# A survey of crystals that contain gallium for a chosen band gap

The task is to find, among 11 crystals that contain gallium, a crystal with a band gap of 0.77 eV, give or take 0.10 eV. Calculations with LDA, carried out in CP2K 2026.2, are made for one candidate after another. Each candidate's volume per atom is available from earlier calculations, and the table that follows sets these values side by side.

```
candidate	volume per atom (Å³)
Y2Ga5N7 (R-3m)	10.611
AlGa4In3Sb8 (Pm)	30.044
ScGa2InO6 (P-3m1)	11.057
Al2GaP3 (Imm2)	19.914
MgZnGaAgS4 (I-4)	20.491
GaHO2 (Pnnm)	7.612
Ga2BP3 (P3m1)	16.851
Ti2GaTlS6 (Pmm2)	21.750
Ga2SnO4 (Ama2)	14.392
Al2Ga2Sb3As (R3m)	26.569
GaInSbN (Pmm2)	20.337
```

In earlier results for crystals that contain gallium, a larger volume per atom has mostly been accompanied by a smaller band gap. We use this trend to decide which of the candidates to examine.

Taking Ga2SnO4 first, we obtain 2.92 eV. Because the last value is too high, the next candidate should have a larger volume per atom. Al2Ga2Sb3As, at 26.569 Å³, is chosen and yields 0.38 eV. Since the value lies below the target, we turn to a crystal with a smaller volume per atom, namely Ti2GaTlS6 with 21.750 Å³, and obtain 0.00 eV. With Ti2GaTlS6, the value moved away from the target rather than toward it. This shows that the volume per atom is not the only factor, and the search goes on. Because the last value is too low, the next candidate should have a smaller volume per atom. Ga2BP3, at 16.851 Å³, is chosen and yields 0.72 eV. This is within the tolerance around the target of 0.77 eV, so the crystal sought has been found.